Here the strain along [110] under uniaxial stress serves as the setting to be tuned. The goal is a band gap of 0.228 eV for RuSi (P2_13), within 0.004 eV, as calculated with EV93 in VASP 6.6.1. Before these calculations, all structures were relaxed with HSE06. Only the settings 0, +0.8, +1.6 and +2.4 % are accessible in the calculations.

A first calculation is made at 0 %. It yields 0.251 eV. The first run was made at an extreme setting. Its result was too high. This left only the settings on one side as candidates. The next choice was +1.6 %, which gave 0.198 eV. Following a straight line through the two latest results, the target should lie near +0.69 %. The run is made at +0.8 % and yields 0.226 eV. The result meets the target of 0.228 eV within the tolerance. No further run is needed, and the search ends after three runs.